Pressure required for a given density of MgZn (CsCl type)

Calculations with r2SCAN in VASP 6.6.1 determine which pressure brings the density of MgZn (CsCl type) to 4.3 g/cm³, within 0.1 g/cm³. For this search, runs are limited to 0, 2.5, 5 and 7.5 GPa.

The search starts at 7.5 GPa, which gives 4.8 g/cm³. 2.5 GPa is chosen next because the value so far is too high and pressure raises the density. It gives 4.5 g/cm³. The last two runs define a straight line that meets the target at about −0.8 GPa. At 0 GPa, the nearest setting available, the result is 4.3 g/cm³. This is within the tolerance of the target, and the search stops after three runs.